The search looks among 12 crystals of four elements for one with an effective hole mass of 1.480 mₑ ± 0.070 mₑ. Candidates are calculated one by one with PBE in VASP.

Earlier calculations give the minimum direct gap of each candidate, listed below.

| candidate | structure | minimum direct gap (eV) |
|---|---|---|
| AlGa2As2P | P3m1 | 0.77 |
| Sc2Ag2TeSe3 | Fmm2 | 1.35 |
| Zr2HfSiO8 | P-4m2 | 1.64 |
| SrZr2SnO6 | Pmm2 | 3.16 |
| Al2GaIn3N6 | P3m1 | 0.35 |
| CaSc2TiO6 | R3 | 3.44 |
| BaHfAl2O6 | Imm2 | 3.90 |
| Sc3AlInN5 | Imm2 | 1.18 |
| LuScTa2O8 | Imm2 | 3.44 |
| LiNb2HO6 | R3 | 3.26 |
| Al2Ga2BP5 | R3m | 0.77 |
| YSc6InN8 | Cmmm | 0.45 |

Earlier results show a trend for crystals of four elements. Those whose minimum direct gap is larger mostly have a larger effective hole mass, and this guides the selection.

We start with Sc2Ag2TeSe3: 0.820 mₑ. Since the value is below the target, the next candidate has a larger minimum direct gap: SrZr2SnO6 at 3.16 eV, giving 1.671 mₑ. To bring the value down, Zr2HfSiO8 is chosen for its smaller minimum direct gap of 1.64 eV. It yields 1.508 mₑ. This value matches the target of 1.480 mₑ within the tolerance, so the search ends with this crystal.